Suppose we need a crystal with a maximum zone-centre phonon frequency without LO shift of 289 cm⁻¹, within 20 cm⁻¹, from a set of 15 crystals that contain zinc. Calculations with MACE-MPA-0 in MACE are done for one candidate after another. The mean atomic mass of each candidate is already known and is listed below.

| candidate | structure | mean atomic mass (u) |
|---|---|---|
| CaZnRh4O8 | F-43m | 46 |
| MgZn3Te2Se2 | Pm | 79 |
| ZnCuN | half-Heusler | 48 |
| Zn4AlInO7 | P6_3/mmc | 40 |
| ZnSiCl6 | R-3 | 38 |
| LaZnRu2 | P6_3/mmc | 102 |
| Zn4BeSe5 | I-4 | 67 |
| Zn2CdCu2O5 | R3m | 45 |
| Na2ZnGeO4 | Pmm2 | 31 |
| MgZn5O6 | C2 | 37 |
| ZnSiBiSb | I2_12_12_1 | 106 |
| Zn6CdTe5Se2 | R3m | 93 |
| TiZn3 | Cu3Au type | 61 |
| ZnSnSe2 | R-3m | 86 |
| ZrHfZn | I4mm | 112 |

In earlier results for crystals that contain zinc, the mean atomic mass and the maximum zone-centre phonon frequency without LO shift mostly move in opposite directions, those with a higher mean atomic mass having a lower maximum zone-centre phonon frequency without LO shift. We follow this trend in choosing.

We begin with LaZnRu2, which gives 251 cm⁻¹. Being below the target, this points to a lower mean atomic mass, so we try Zn6CdTe5Se2 at 93 u. It yields 211 cm⁻¹. With Zn6CdTe5Se2 the result moved away from the target, so the mean atomic mass does not account for everything. Being below the target, this points to a lower mean atomic mass, so we try MgZn3Te2Se2 at 79 u. It yields 272 cm⁻¹. It matches the target of 289 cm⁻¹, and the search stops with this crystal.